This search aims to identify, among 10 crystals that contain indium, one whose band gap equals 1.330 eV within 0.050 eV. The band gap of each candidate is computed individually with PBEsol in FLEUR. The geometries were not optimized with the present method. They had been relaxed with PBE in advance.

For all candidates, the mean atomic mass is available beforehand, as listed below.

\begin{tabular}{lr}
\hline
candidate & mean atomic mass (u) \\
\hline
AlInP2 (R3m) & 50.94 \\
In2Se3 (R-3c) & 93.31 \\
In3Ru (P4\_2/mnm) & 111.38 \\
In3Au7 (C2) & 172.32 \\
YSc2InN4 (P4mm) & 43.71 \\
In6CoCu2Ag3 (P2/m) & 99.88 \\
ScInO3 (R-3c) & 41.55 \\
YSc2In2N5 (C2/m) & 47.85 \\
Al3InSb4 (Amm2) & 85.35 \\
BaZrIn3Sn3 (P4mm) & 116.14 \\
\hline
\end{tabular}

Among crystals that contain indium, earlier results indicate that a higher mean atomic mass mostly goes with a smaller band gap. The search uses this as a guide.

Beginning with In6CoCu2Ag3, the calculation yields a band gap of 0.000 eV. As the value is too low, a candidate with a lower mean atomic mass is selected, namely ScInO3, with 41.55 u. Its result is 1.820 eV. The straight line defined by the two most recent results reaches the target at a mean atomic mass near 57.25 u. Accordingly, AlInP2 is calculated next, its mean atomic mass of 50.94 u being the closest among those left. The result is 1.295 eV. This lies within the tolerance, and the crystal is accordingly the one being looked for.